# Which biaxial strain in the (001) plane brings MoSiC (I4mm) to the target density?

Here we search for the biaxial strain in the (001) plane at which the density of MoSiC (I4mm) equals 6.411 g/cm³ to within 0.020 g/cm³, using PBE in SIESTA 5.4.2. The workflow supports runs at -1.6, -0.8, 0, +0.8 and +1.6 % and at no other settings.

Our first run is at 0 % and gives 6.311 g/cm³. With the value too low at this point, the physics helps: stretching a crystal usually lowers its density. Following that, the next setting is -0.8 %, which gave 6.399 g/cm³. This is close enough to the target of 6.411 g/cm³, and the search ends after two runs.